## Searching crystals of space group Immm for a wanted formation energy

We look for a formation energy of -0.605 eV/atom, to within 0.100 eV/atom, among 10 crystals of space group Immm, calculating the candidates one by one with PBEsol in the unnamed code. Earlier calculations provide the mean nearest-neighbour distance of every candidate. We collect them in the following table.

```
candidate   mean nearest-neighbour distance (Å)
Hf2TiO6                                   2.113
Ni2Mo                                     2.519
Ge3SnO8                                   1.905
Zr4HfSe10                                 2.801
Zr4GeO10                                  2.139
SiGeSn6O16                                1.940
NaCr2AgF8                                 1.965
Ti2CrN3                                   2.055
Ba3LaPb2                                  3.481
W3SnO8                                    1.994
```

To choose the next candidate, we rely on a trend seen in earlier results for crystals of space group Immm: a larger mean nearest-neighbour distance mostly comes with a higher formation energy.

Our first choice is NaCr2AgF8. Its formation energy is -2.323 eV/atom.

Since this falls short, the next candidate should have a larger mean nearest-neighbour distance. We take Zr4HfSe10, with 2.801 Å, and get -1.030 eV/atom.

The result is below the target, so we pick a crystal with a larger mean nearest-neighbour distance. Ba3LaPb2, at 3.481 Å, gives -0.454 eV/atom.

The results so far and the rule that guided the search indicate that the crystal we are after should have a mean nearest-neighbour distance between 2.801 Å and 3.481 Å. None of the untried candidates falls in that range, so the search ends here without a match. The closest result was that of Ba3LaPb2, at -0.454 eV/atom.